## Searching films that contain magnesium for a target minimum direct gap

The aim is to find, among 11 films that contain magnesium, one whose minimum direct gap is 1.819 eV to within 0.070 eV. Each candidate is calculated in turn with PBEsol, using VASP 6.6.1. We already have the mean nearest-neighbour distance for all candidates from earlier calculations. Here they are:

\begin{tabular}{lrrr}
\hline
candidate & crystal structure & film & mean nearest-neighbour distance (Å) \\
\hline
MgZn2CdS4(010) & Cm & 5.9 Å & 2.319 \\
CaMg2Bi2(11-20) & P-3m1 & 4.7 Å & 2.939 \\
MgSnO2(010) & P2\_1/m & 7.0 Å & 2.022 \\
Mg2Ge(111) & antifluorite & 7.4 Å & 2.715 \\
Mg3ZnS4(11-20) & P-6m2 & 6.3 Å & 2.378 \\
MgGeAs2(010) & Pna2\_1 & 8.4 Å & 2.438 \\
MgZnCdTe3(10-10) & P6\_3mc & 7.7 Å & 2.675 \\
MgZnNF(11-20) & P-6m2 & 5.3 Å & 1.957 \\
Mg5ZnO6(010) & Cmmm & 12.7 Å & 2.098 \\
Mg2SeS(010) & Pmmn & 16.0 Å & 2.600 \\
CaLi4MgSi2(11-20) & R3m & 9.0 Å & 2.637 \\
\hline
\end{tabular}

Earlier results for films that contain magnesium show that those with a larger mean nearest-neighbour distance mostly have a smaller minimum direct gap, which helps choose where to look next.

We start with MgZn2CdS4(010), which gives a minimum direct gap of 2.581 eV. Being too high, this points towards a larger mean nearest-neighbour distance. The candidate CaLi4MgSi2(11-20), with a mean nearest-neighbour distance of 2.637 Å, gives 0.249 eV. Drawing a straight line through the last two points, the target should sit at a mean nearest-neighbour distance near 2.423 Å. The closest remaining candidate is MgGeAs2(010) at 2.438 Å, which gives 1.256 eV. A straight line through the last two results puts the target at a mean nearest-neighbour distance of about 2.327 Å. Of the candidates left, Mg3ZnS4(11-20) comes nearest (2.378 Å), and it gives 2.259 eV. The search stops here without a match. Going by the results so far and the rule that guided the search, the crystal we are after should have a mean nearest-neighbour distance between 2.378 Å and 2.438 Å, but none of the candidates not yet tried falls in that range. The closest result came from Mg3ZnS4(11-20), at 2.259 eV. This took four runs in total.